Our target is a gap between filled and empty levels of 5.712 eV, within 0.200 eV, among 13 caesium-doped crystals. Candidates are calculated one at a time with PBE in VASP.

We start from the change in volume per atom values of the candidates, which earlier calculations have already provided.

| candidate | crystal structure | defect | change in volume (%) |
|---|---|---|---|
| Rb2KGaF6 | Fm-3m | Cs-doped, cell of 40 atoms | 4.6 |
| BaMg2Bi2 | P-3m1 | Cs-doped, cell of 30 atoms | 1.5 |
| Ba2ZrHfO6 | Fm-3m | Cs-doped, cell of 40 atoms | 0.6 |
| K2AgAs | Cmcm | Cs-doped, cell of 32 atoms | 1.7 |
| BaSrO2 | P4/mmm | Cs-doped, cell of 32 atoms | 0.8 |
| KNbSO2 | P4mm | Cs-doped, cell of 30 atoms | 2.9 |
| BaTiO3 | R3m | Cs-doped, −1.6% biaxial strain in the (0001) plane, cell of 35 atoms | 0.6 |
| RbNaH2 | P4/mmm | Cs-doped, cell of 32 atoms | 2.3 |
| Ba2SrZr3O9 | P-3m1 | Cs-doped, cell of 30 atoms | 0.9 |
| K2MgZnF6 | Fm-3m | Cs-doped, cell of 30 atoms | 2.3 |
| RbLuSe2 | R-3m | Cs-doped, cell of 28 atoms | 1.0 |
| RbScCdN2 | P-4m2 | Cs-doped, cell of 30 atoms | 1.0 |
| KNaTiF6 | F-43m | Cs-doped, cell of 36 atoms | 2.6 |

Earlier results for caesium-doped crystals show that those with a larger change in volume per atom mostly have a larger gap between filled and empty levels, and we use this to guide the choice among them.

We begin with Cs-doped K2MgZnF6, whose gap between filled and empty levels comes out at 5.398 eV.

Being below the target, this calls for a candidate with a larger change in volume per atom. Cs-doped KNaTiF6, at 2.6 %, gives 4.747 eV.

Cs-doped KNaTiF6 does not follow the rule of thumb: its result lies further from the target, so the change in volume per atom is not the whole story. The search continues. Since the value is too low, the next candidate should have a larger change in volume per atom. We chose Cs-doped KNbSO2, with 2.9 %, and found 1.652 eV.

Against expectation, the value for Cs-doped KNbSO2 moved away from the target, so the change in volume per atom is only part of the picture. We continue nonetheless. To bring the result up, we pick a crystal with a larger change in volume per atom, namely Cs-doped Rb2KGaF6 (4.6 %), and obtain 5.714 eV.

This is within the tolerance of the target value, so this crystal is the one we were looking for, found after four runs.